Question: at which pressure does the volume per atom of C (diamond) reach 5.64 Å³, within 0.01 Å³? We answer it with calculations using PBE in the unnamed plane-wave code. The available settings are -1, 0, 0.9, 2.1, 4.5, 9, 15, 22.5 and 30 GPa. There are no runs at any other setting.

First run, at 0 GPa: 5.69 Å³. The value so far is too high. Since pressure lowers the volume per atom, the next setting to try is 0.9 GPa, on the side that this points to. It gives 5.68 Å³. On a straight line through the last two results, the target sits at about 4.50 GPa. At 4.5 GPa, the nearest setting, we get 5.64 Å³. That meets the target of 5.64 Å³ within the tolerance, which ends the search.